### Screening crystals of space group I4/mmm by mean nearest-neighbour distance

Target: a mean nearest-neighbour distance of 3.1674 Å, within 0.0300 Å. The candidates are 10 crystals of space group I4/mmm. Their mean nearest-neighbour distance is calculated one by one with r2SCAN in VASP 6.6.1. For all candidates, the mean atomic mass is known in advance. The values follow.

| candidate | mean atomic mass (u) |
|---|---|
| Hf2Zn | 140.8 |
| Ag5Au4 | 147.5 |
| CaCu2Sn2 | 80.9 |
| La3Ni2B2N3 | 59.8 |
| Al4Co2RhRu | 53.7 |
| AlIn3 | 92.9 |
| Fe4Ni4Ir | 72.3 |
| GaCu2 | 65.6 |
| AlCuPd2 | 75.8 |
| Li2PdH2 | 24.5 |

Earlier results cover crystals of space group I4/mmm. In them, a larger mean nearest-neighbour distance usually accompanies a higher mean atomic mass. That trend guides which candidate comes next.

CaCu2Sn2 is calculated first. Its mean nearest-neighbour distance is 2.7470 Å. The result is too low. Next comes AlIn3, with a higher mean atomic mass of 92.9 u. Its value is 3.1829 Å. This is the crystal sought. The search is complete.